To determine at which strain along [111] under uniaxial stress the transverse strain of SiC (zinc blende) comes to -0.16 % (within 0.03 %), we performed a series of PBEsol calculations with GPAW 26.7.0. Runs can be carried out only at -3, -1.5, +1.5 and +3 %, with no intermediate settings.

The first run, at +3 %, gives -0.27 %. So far the value is too low. It is known that a crystal that is stretched in one direction usually shrinks across it, and the search therefore continues with -1.5 %, for which we obtain 0.16 %.

A straight line through the last two runs reaches the target at about +1.8 %. The nearest available setting is +1.5 %, which gives -0.14 %. The value is within the tolerance, which ends the search.